The task is to find the biaxial strain in the (001) plane at which ZrSiO4 (I-4m2) has a density of 4.393 g/cm³, to within 0.008 g/cm³. The calculations use PBE in VASP 6.6.1. Keep in mind that runs exist only for -3.6, -2.4, -1.2 and 0 %, so the answer must be one of these settings.

We begin at 0 %, where the calculation gives 4.340 g/cm³. The value so far is too low. Since stretching a crystal usually lowers its density, the next setting to try is -1.2 %, which gives 4.396 g/cm³. This is within the tolerance, so the search ends here. Exactly 4.393 g/cm³ would lie at about -1.14 %, according to an interpolation between the runs.